The aim of this search is to identify, among 13 crystals of four elements, one whose density equals 6.637 g/cm³ to within 0.300 g/cm³. Each candidate was calculated individually with VASP 6.6.1 at the LDA level.

For all candidates, the mean atomic mass is available beforehand, as listed below.

| candidate | mean atomic mass (u) |
|---|---|
| HfTaPb2O6 (P4/mmm) | 86.98 |
| Ba2ZrHfO6 (P4/mmm) | 64.04 |
| Al2GaIn3N6 (P31m) | 46.02 |
| CsRbW4O12 (F-43m) | 63.65 |
| TaIr2WO8 (Cmm2) | 73.10 |
| Ag2BiAsO6 (R3) | 59.56 |
| Zn5CdHg2S8 (Pm) | 68.56 |
| KSc3VP4 (P-43m) | 38.76 |
| NiPdPt2Ge4 (P2_1) | 105.72 |
| LaLu2YO6 (Pm) | 67.38 |
| Cd4HgRh2Si (R3m) | 110.52 |
| HfRu2MoN2 (P4mm) | 84.10 |
| SrSiCO (P3m1) | 35.93 |

Among crystals of four elements, a higher mean atomic mass has in earlier results mostly gone with a higher density. The selection of candidates was guided accordingly. For HfTaPb2O6, taken first, the result is 10.880 g/cm³. The value lies above the target. The next candidate, Ag2BiAsO6, has a lower mean atomic mass of 59.56 u and yields 7.784 g/cm³. Joining the last two points by a straight line suggests a mean atomic mass of roughly 49.40 u. We therefore calculated Al2GaIn3N6 (46.02 u), the closest of those left, obtaining 5.984 g/cm³. Although the rule guiding the search, combined with the results of three runs, indicates that the desired crystal should have a mean atomic mass of between 46.02 u and 59.56 u, none of the candidates still to be tried lies in that range, and the search therefore ends here. The value closest to the target of 6.637 g/cm³ was 5.984 g/cm³, for Al2GaIn3N6.